I looked for the strain along [010] under uniaxial stress that brings the band gap of W3MoSe8 (Pmm2) to 0.76 eV, within 0.01 eV, using LDA in VASP and trying one setting after another. The geometries come from an earlier relaxation with PBE+D3(BJ), not from these calculations. The settings open to us are 0, +1.2, +2.4 and +3.6 %, and no other values can be run.

My starting point was +2.4 %, and the result there was 0.88 eV. Since the result was too high and one point alone gives no direction, I added a run at +3.6 %, which came out at 0.94 eV.

Drawing a straight line through the last two results puts the target at roughly 0.0 %. The closest setting I could use was 0 %, and there the result was 0.76 eV. Since this lies within the tolerance, the search was complete after three runs.